**Finding the biaxial strain in the (010) plane that gives Ti4Al3Ga (Pmmm) the wanted volume per atom**

The question here is at which biaxial strain in the (010) plane the volume per atom of Ti4Al3Ga (Pmmm) reaches 16.317 Å³, within 0.020 Å³. I answer it with calculations using MACE-MPA-0 in MACE. Runs are possible only at the following settings: 0, +0.5, +1 and +1.5 %.

I start at 0 %, which gives 16.003 Å³. The value so far is too low. Since stretching a crystal usually gives it more volume, the next run moves to +1 %, which gives 16.218 Å³. A straight line through the last two runs reaches the target at about +1.46 %. The nearest available setting is +1.5 %, which gives 16.330 Å³. The result is within the tolerance, so no further runs are needed. The search took three runs in total.